**Finding the right biaxial strain in the (001) plane for a chosen density in Ba2HfSe2S2 (I4/mmm)**

For Ba2HfSe2S2 (I4/mmm), the aim is a density of 5.660 g/cm³, within 0.010 g/cm³. The question is what biaxial strain in the (001) plane gets there, and HSE06 calculations in the unnamed code answer it. Runs are possible at -1.2, 0, +1.2 and +2.4 %, and at no other settings.

The search opens at 0 %, with a result of 5.556 g/cm³. The result so far is too low, and physics points the way: stretching a crystal usually lowers its density. Moving accordingly to -1.2 % gives 5.656 g/cm³. That is within the tolerance, so the search ends after two runs.